### Volume per atom of C (diamond) as a function of biaxial strain in the (001) plane

Target: volume per atom of C (diamond) equal to 5.504 Å³ ± 0.010 Å³, varying the biaxial strain in the (001) plane. Method: PBEsol, run in ABINIT 10.8.3. Calculations are available only at the following settings: -3, -2, -1 and 0 %.

The first run, at 0 %, gives 5.606 Å³.

The current result is too high, and stretching a crystal usually gives it more volume. The search therefore moves to -2 %. Result: 5.413 Å³.

A straight line through the two most recent runs puts the target at roughly -1.1 %. The next run uses -1 %, the closest possible setting, and yields 5.509 Å³.

The result lies within the tolerance, so the search ends here.